Identifying a crystal among sulfur-doped crystals with a required change in volume per atom

This brief records a search among 12 sulfur-doped crystals for a change in volume per atom of 1.181 % (tolerance 0.200 %). Each candidate is calculated in turn with the unnamed code at the r2SCAN level.

The table below lists the distance to the site's neighbours of each candidate, taken from previous calculations.

```
candidate	crystal structure	defect	mean distance to neighbours (Å)
CdGeAs2	I-42d	S-doped, cell of 32 atoms	2.5641
PtTe2	CdI2 type	S-doped, cell of 27 atoms	2.4971
SiGe5N8	I-4	S-doped, cell of 28 atoms	2.2548
Ba2MgP2	Ibam	S-doped, cell of 30 atoms	2.6191
Ta2F	Fmmm	S-doped, cell of 36 atoms	2.2815
SrPdP	P6_3/mmc	S-doped, cell of 24 atoms	2.4381
MgSiO3	Pnma	S-doped, cell of 40 atoms	2.1907
Al5As2P3	R3m	S-doped, cell of 40 atoms	2.4419
Zr6CN3	R3	S-doped, cell of 30 atoms	2.4741
Sr2TaAlO6	Fm-3m	S-doped, cell of 40 atoms	2.2455
CaTiGeO5	C2/c	S-doped, cell of 32 atoms	2.1021
GaCdSbSe	R3m	S-doped, cell of 52 atoms	2.5549
```

Previous calculations on sulfur-doped crystals show that a smaller change in volume per atom is mostly found together with a larger distance to the site's neighbours. The next candidate is chosen with this in mind.

S-doped Sr2TaAlO6 is calculated first. Its change in volume per atom is 3.883 %. Since the value exceeds the target, the next candidate has a larger distance to the site's neighbours. This is S-doped SrPdP (2.4381 Å), which yields -0.320 %. The result is too low, so a crystal with a smaller distance to the site's neighbours is taken next: S-doped Ta2F, with a distance to the site's neighbours of 2.2815 Å. It gives 1.172 %. This candidate satisfies the target within the tolerance, which completes the search after three runs.